We search among 9 crystals that contain tin for a crystal with a mean nearest-neighbour distance of 1.93 Å, within 0.02 Å. We calculate the mean nearest-neighbour distance for one candidate at a time with PET-MAD-S 1.6 in UPET. For every candidate, the mean atomic mass is already known and appears in the table below.

```
candidate	structure	mean atomic mass (u)
Mg2GeSnAs4	I-4	67
SnP	rock salt	75
GeSn	Imm2	96
SiSn	Ama2	73
HfGe2SnO8	Cmm2	48
SnBi2Se4	Fmmm	122
Si7Ge2Sn7	P3m1	73
Cs2SnI4BrCl	I4mm	112
Ba3SnO4	I4/mmm	74
```

Among crystals that contain tin, earlier results indicate that the mean atomic mass and the mean nearest-neighbour distance mostly rise together, with a higher mean atomic mass pointing to a larger mean nearest-neighbour distance. This guides the search. SnP comes first, with a calculated mean nearest-neighbour distance of 2.77 Å. The result lies above the target, which points to HfGe2SnO8 with its lower mean atomic mass of 48 u. It yields 1.92 Å. This makes it the crystal sought, and the search stops here.